# Matching a target surface energy within films with (010) faces

To find a crystal among 13 films with (010) faces with a surface energy of 1.1 J/m² to within 0.1 J/m², sequential PET-OMAD-S+D3(BJ) calculations were carried out in UPET 0.3.1. Earlier calculations had provided the mean nearest-neighbour distance for every candidate, as summarised in the following table.

```
candidate	crystal structure	film	mean nearest-neighbour distance (Å)
Sc3InN4(010)	C2/m	8.0 Å	2.131
Ga5SbAs4(010)	Cm	8.1 Å	2.447
ZnCdSe2(010)	Cm	8.3 Å	2.439
AlBN2(010)	Pmc2_1	15.0 Å	1.649
ZnCdHgS3(010)	Imm2	7.9 Å	2.370
HfSnO4(010)	P2_1/m	6.9 Å	1.986
ZrO2(010)	P2_1/c	5.2 Å	1.970
Ga3InN4(010)	Cm	4.9 Å	1.904
Zn5TeSeS3(010)	Imm2	7.9 Å	2.320
ZnCd3HgTe5(010)	Cm	6.8 Å	2.692
HfO2(010)	P2_1/c	7.8 Å	2.001
ZnCd3Se4(010)	Cm	10.5 Å	2.498
Si2N2O(010)	Cmc2_1	8.3 Å	1.646
```

Among films with (010) faces, a larger mean nearest-neighbour distance had mostly gone with a lower surface energy in earlier results, and this was used to select the next candidate. The search started with ZnCdSe2(010) and obtained 0.5 J/m². The value lay below the target, and the search moved to a smaller mean nearest-neighbour distance. The candidate Zn5TeSeS3(010), with a mean nearest-neighbour distance of 2.320 Å, gave 0.7 J/m². A straight line through the last two results placed the target at a mean nearest-neighbour distance of about 2.082 Å. Of the remaining candidates, Sc3InN4(010) came closest, with 2.131 Å, and gave 3.2 J/m². The interval from 2.131 Å to 2.320 Å in mean nearest-neighbour distance was indicated by the results and the search rule as the location of the wanted crystal. No untried candidate lay within it, so the search was closed. The closest computed value was that of Zn5TeSeS3(010), 0.7 J/m².